Using SCAN in VASP 6.6.1, calculate the effective electron mass of 11 crystals of three elements one by one until one comes to 0.588 mₑ within 0.050 mₑ. All crystal structures had first been relaxed with r2SCAN. The candidates and their minimum direct gaps, known from earlier runs:

| candidate | structure | minimum direct gap (eV) |
|---|---|---|
| Hf3SnO8 | Amm2 | 3.64 |
| SiGeO4 | P321 | 4.60 |
| Hf3SnO8 | P-4m2 | 3.26 |
| Sc4Al3N7 | R3m | 1.78 |
| SiGeO4 | Pmma | 4.71 |
| BaZrO3 | I4/m | 3.82 |
| TiSiO4 | P-3m1 | 3.69 |
| Na2SnAs2 | Ibam | 1.13 |
| Sc2Si2O7 | C2/m | 5.12 |
| Li2PbF6 | P321 | 4.04 |
| CdSnO3 | Cm | 0.61 |

Guide for the search: among crystals of three elements, the minimum direct gap and the effective electron mass have mostly risen together in earlier results, a larger minimum direct gap going with a larger effective electron mass. The first crystal calculated is Li2PbF6, giving 0.963 mₑ. Too high, so next a crystal with a smaller minimum direct gap: Hf3SnO8 (P-4m2) (minimum direct gap 3.26 eV), which gives 0.462 mₑ. Linear estimate from the last two results: target near a minimum direct gap of 3.46 eV. Closest remaining candidate is Hf3SnO8 (Amm2) (3.64 eV). Result: 0.540 mₑ. Match found: this is the crystal that was looked for. Search closed.